What pressure puts the lattice parameter a of V2GeSn (Pmmm) at 3.40 Å? Within 0.01 Å is good enough. We try settings one by one with PET-OMat-S in UPET 0.3.1. Runs are possible at 0, 4, 8 and 12 GPa. That's the full list.

The first run is at 0 GPa, and it gives 3.42 Å. Our value is too high. Because pressure usually shortens the lattice parameters, the next step is 8 GPa. It gives 3.38 Å. Draw a straight line through the last two runs. It hits the target at about 4.0 GPa. The nearest setting we can use is 4 GPa. There we get 3.40 Å. This one is within the tolerance. So we are finished. It took three runs.